From a set of 9 crystals with the Heusler structure that contain indium, a crystal with an elastic constant C12 of 24 GPa, within 3 GPa, is to be found by successive PBEsol calculations with GPAW.

Earlier calculations provide the volume per atom of every candidate, and these values are collected below.

```
candidate  volume per atom (Å³)
Li2InAg                   16.42
Lu2MgIn                   23.83
LiIn2Pt                   17.22
Li2InCd                   17.84
KGa2In                    23.26
LiIn2Ir                   16.69
YInCu2                    17.45
Ca2LiIn                   27.69
LiInAg2                   17.20
```

In previous results for crystals with the Heusler structure that contain indium, the volume per atom and the elastic constant C12 tend to move in opposite directions, so a larger volume per atom is taken to indicate a lower elastic constant C12 when candidates are selected.

1. The first candidate, YInCu2, yields an elastic constant C12 of 76 GPa.
2. A larger volume per atom is sought next because the value is too high, and Lu2MgIn, with a volume per atom of 23.83 Å³, gives 56 GPa.
3. The result lies above the target, and the next candidate is therefore Ca2LiIn, whose volume per atom is larger at 27.69 Å³. A value of 22 GPa is obtained.

With this value, the target of 24 GPa is reached, and this crystal was taken as the answer after three runs.